The question is at which biaxial strain in the (001) plane the strain normal to the plane of AlFe (CsCl type) reaches -1.05 %, within 0.20 %. It is answered by calculations with PBE in VASP. At settings other than -2, -1, +1 and +2 %, no runs could be done.

Starting at -2 %, one obtains 2.32 %. The current result is too high, and a crystal that is stretched in a plane usually gets thinner across it. This fixes the side on which the next setting is chosen. At +1 % the calculation gives -1.07 %. With -1.07 % at +1 %, the target of -1.05 % is met.